We look for a crystal with an electron affinity of 2.662 eV within 0.040 eV among 10 sheets that contain hydrogen. Each candidate gets its own HSE06@PBE calculation in GPAW. We take the crystal structures from an earlier relaxation with r2SCAN+D3(BJ).

Earlier calculations supply the band gap for all candidates. We list them in the table below.

| candidate | form | band gap (eV) |
|---|---|---|
| LiHO | 5 layers | 5.503 |
| SnH4N2F2 | single layer | 4.995 |
| CdH2O2 | single layer | 3.899 |
| ZnH2O2 | 3 layers | 4.222 |
| SiH | 2 layers | 2.845 |
| AlHO2 | single layer | 5.875 |
| CaH2O2 | 2 layers | 5.373 |
| MgCdH4O4 | single layer | 4.175 |
| ZnCdH4O4 | 2 layers | 3.830 |
| Mg2H2O3 | single layer | 4.254 |

To choose candidates, we use a trend from earlier results: among sheets that contain hydrogen, a larger band gap mostly comes with a smaller electron affinity.

First we compute ZnH2O2 and find an electron affinity of 1.131 eV. The result falls short of the target. Next comes SiH, whose band gap is smaller at 2.845 eV, and it yields 2.678 eV. This meets the target 2.662 eV, so this crystal is the one we look for. The search ends after two runs.